## Progress on matching a set mean nearest-neighbour distance among crystals that contain phosphorus

We set out to find which of 10 crystals that contain phosphorus has a mean nearest-neighbour distance of 1.658 Å, within 0.030 Å, calculating the mean nearest-neighbour distance with GFN1-xTB in tblite for one candidate at a time.

We started from the known mean atomic mass of all candidates, given in the table below.

```
candidate   structure  mean atomic mass (u)
AlGa3As2P2         Cm                    56
Al2Ga2SbP3         Pm                    51
AlGa2InP4       P-42m                    51
Al3GaIn2P6      P-4m2                    47
B4P3N              Cm                    19
Al6AsP5            R3                    33
Al8AsP7          Pmm2                    32
AlB5P2N4         P3m1                    17
AlB5P3N3           C2                    18
B6PN5            P31m                    14
```

Earlier results for crystals that contain phosphorus show that those with a higher mean atomic mass mostly also have a larger mean nearest-neighbour distance, and this was used to guide the choice of candidates. The search opened with B4P3N, which gave 1.804 Å. The result was too high. We therefore chose a candidate with a lower mean atomic mass, B6PN5 with 14 u, and obtained 1.616 Å. A linear estimate from the latest two points places the target at a mean atomic mass of about 15 u, and AlB5P2N4, whose mean atomic mass of 17 u is closest among those left, gave 1.667 Å. The search therefore stopped with this crystal as the one being looked for.